### Searching among films with (001) faces that contain oxygen for a chosen ionisation energy

We search 14 films with (001) faces that contain oxygen for one with an ionisation energy of 5.702 eV, give or take 0.100 eV, running PBE in GPAW 26.7.0 for one candidate at a time. The mean nearest-neighbour distances of the candidates come from earlier calculations and are listed below.

```
candidate	crystal structure	film	mean nearest-neighbour distance (Å)
TiO2(001)	I4_1/amd	4.9 Å	1.9368
ZnSnO3(001)	C2/m	18.0 Å	1.9741
ZrGeO4(001)	I4_1/a	5.3 Å	1.8565
SiO2(001)	P4_12_12	8.8 Å	1.6066
ZnP2O6(001)	C2/c	7.1 Å	1.5843
SiGeO4(001)	P2/c	7.0 Å	1.7245
ZrO2(001)	I4_1/amd	10.8 Å	2.0780
Sr2ZrHfO6(001)	P2_1/c	11.7 Å	2.1223
Al2O3(001)	C2/m	16.5 Å	1.7917
HfSiO4(001)	P2_1/c	10.0 Å	1.8005
ScTaO4(001)	P2/c	7.7 Å	1.9377
ZrTiO4(001)	P2_1	10.3 Å	1.9714
CaMgZnO3(001)	–	9 Å, Ca at the surface	2.1259
AlInO3(001)	C2/m	11.7 Å	1.8522
```

Among films with (001) faces that contain oxygen, a larger mean nearest-neighbour distance mostly goes with a lower ionisation energy, according to earlier results. The search uses this to pick candidates.

ZnSnO3(001) goes first, with an ionisation energy of 7.576 eV.

Since the value is too high, we try CaMgZnO3(001), which has a larger mean nearest-neighbour distance (2.1259 Å). Result: 2.880 eV.

The linear estimate from the last two results points to a mean nearest-neighbour distance near 2.0347 Å. The closest remaining candidate is ZrO2(001), at 2.0780 Å. Result: 5.937 eV.

From the last two results, a straight line places the target at a mean nearest-neighbour distance of about 2.0817 Å. Sr2ZrHfO6(001), with 2.1223 Å, lies closest and yields 5.746 eV.

This is the crystal we want, and the search ends.